### Finding a crystal with the wanted basal-plane thermal expansion coefficient at 300 K among crystals of three elements

To find which of 13 crystals of three elements had a basal-plane thermal expansion coefficient at 300 K of 24.1 ×10⁻⁶/K (tolerance 0.9 ×10⁻⁶/K), I calculated the basal-plane thermal expansion coefficient at 300 K candidate by candidate using VASP 6.6.1 with PBEsol.

Values of bulk modulus for all candidates were available from earlier calculations, as follows:

| candidate | structure | bulk modulus (GPa) |
|---|---|---|
| GaInN2 | R-3m | 199.6 |
| CaZn2As2 | P-3m1 | 64.2 |
| KLiSe | P4/nmm | 26.2 |
| CuPtSb2 | P-3m1 | 109.2 |
| NaZnAs | P4/nmm | 42.7 |
| BaLiBi | P6_3/mmc | 29.8 |
| RbLaO2 | R-3m | 71.9 |
| LiTaO3 | R3c | 131.6 |
| K4CdBi2 | R-3m | 11.9 |
| NaInSi | P4/nmm | 35.4 |
| RbTlO2 | R-3m | 80.5 |
| Zn2TeS | R3m | 59.9 |
| RbInTe2 | I4/mcm | 17.9 |

Earlier results for crystals of three elements showed that those with a higher bulk modulus mostly had a smaller basal-plane thermal expansion coefficient at 300 K, so I used that to guide the choice.

My first pick was K4CdBi2, with a result of 36.3 ×10⁻⁶/K.

Since the value was too high, I went for RbTlO2, with a higher bulk modulus of 80.5 GPa. It came out at 13.5 ×10⁻⁶/K.

A straight line through the last two results put the target at a bulk modulus of about 48.6 GPa. Of the crystals left, NaZnAs came nearest (42.7 GPa), and it gave 20.9 ×10⁻⁶/K.

A linear estimate from the previous two results put the target at a bulk modulus near 26.4 GPa. Next was KLiSe, whose bulk modulus of 26.2 GPa was the closest left, and it came out at 29.2 ×10⁻⁶/K.

Joining the last two results with a straight line gave about 36.3 GPa for the bulk modulus needed. I picked NaInSi (35.4 GPa), the nearest one left, and got 23.4 ×10⁻⁶/K.

With this crystal inside the tolerance, the search was complete after five runs.